Search among crystals of space group P-3m1 for a target elastic constant C44

Candidates: 9 crystals of space group P-3m1. Wanted: an elastic constant C44 of 191.48 GPa, allowing 6.00 GPa. Each is calculated in turn with PBEsol in the unnamed plane-wave code.

Previously calculated mean nearest-neighbour distance per candidate:

<table>
<tr><th>candidate</th><th>mean nearest-neighbour distance (Å)</th></tr>
<tr><td>In3Ir2</td><td>2.7162</td></tr>
<tr><td>La3Sb2S</td><td>3.0911</td></tr>
<tr><td>Y3Sb2S</td><td>2.9228</td></tr>
<tr><td>Ba3SeS2</td><td>3.1895</td></tr>
<tr><td>HfW2C3</td><td>2.1930</td></tr>
<tr><td>TaVC2</td><td>2.1583</td></tr>
<tr><td>SiGe5</td><td>2.4245</td></tr>
<tr><td>Sc3Sb2S</td><td>2.7553</td></tr>
<tr><td>AlGa2InO6</td><td>1.9598</td></tr>
</table>

For crystals of space group P-3m1, a larger mean nearest-neighbour distance has mostly gone with a lower elastic constant C44 in earlier results. This guides the choice here.

Began with Ba3SeS2 and got 33.77 GPa.

Since the last result is too low, tried HfW2C3 (a smaller mean nearest-neighbour distance, 2.1930 Å) and got 234.98 GPa.

The last two results, joined by a straight line, meet the target at a mean nearest-neighbour distance of about 2.4084 Å. Of the remaining crystals, SiGe5 (2.4245 Å) is closest. It gives 47.13 GPa.

No crystal found. From what has been calculated, and from the rule the search followed, a suitable crystal ought to have a mean nearest-neighbour distance somewhere between 2.1930 Å and 2.4245 Å. None of the candidates not yet tried sits in that interval. The nearest value obtained was that of HfW2C3, 234.98 GPa.